In this example we had 12 crystals of three elements and wanted to find one with a density of states near the Fermi level of 0.179 states/eV per atom, within 0.020 states/eV per atom. We calculated the density of states near the Fermi level with r2SCAN+rVV10 in the unnamed code, one candidate at a time. The structures used here came from an earlier relaxation with rVV10. To guide the search, we used the mean atomic mass, which was already known for all candidates. The table below gives it.

| candidate | structure | mean atomic mass (u) |
|---|---|---|
| ZnCd3O4 | I4mm | 58 |
| GePb2C2 | R3m | 102 |
| GeSn2C2 | R3m | 67 |
| Ru2Br3Cl3 | Amm2 | 69 |
| In3Co2Au3 | P3m1 | 132 |
| ZnCuO2 | Pmma | 40 |
| Ni2Pb2Te5 | P-3m1 | 130 |
| Mn2Pb2Te5 | P-3m1 | 129 |
| Si2GeC2 | R3m | 31 |
| ZrMoS4 | P2/m | 53 |
| V2Pb2Te5 | P-3m1 | 128 |
| B3SbN4 | Imm2 | 26 |

Among crystals of three elements, a higher mean atomic mass had mostly gone together with a higher density of states near the Fermi level in earlier results. This pattern helped us decide which candidate to try.

1. We began with ZrMoS4 and obtained a density of states near the Fermi level of 0.405 states/eV per atom.
2. The last value was too high, so we looked for a lower mean atomic mass. With 31 u, Si2GeC2 fit, and it gave 0.173 states/eV per atom.

This crystal met the target of 0.179 states/eV per atom within the tolerance, so we stopped.